At which pressure does the change in volume per atom of KI (rock salt) reach -17.5 %, to within 0.6 %? Calculations with PBEsol in Quantum ESPRESSO answer this. Runs are possible only at 1, 2, 3 and 4 GPa.

At 1 GPa, the first calculation gives -6.5 %. Since the first run sat at the edge of the available settings and its value was too high, the remaining settings all lie on one side. Of these, 2 GPa is tried next and gives -11.1 %. A straight line through the last two runs reaches the target at about 3.4 GPa. The nearest available setting, 3 GPa, gives -14.7 %. Drawing a straight line through the last two results puts the target near 3.8 GPa. At 4 GPa, the nearest available, the value is -17.7 %. That is within the tolerance, so the search ends here.

All runs described above, in the order they were made:

| pressure (GPa) | change in volume (%) |
|---|---|
| 1 | -6.5 |
| 2 | -11.1 |
| 3 | -14.7 |
| 4 | -17.7 |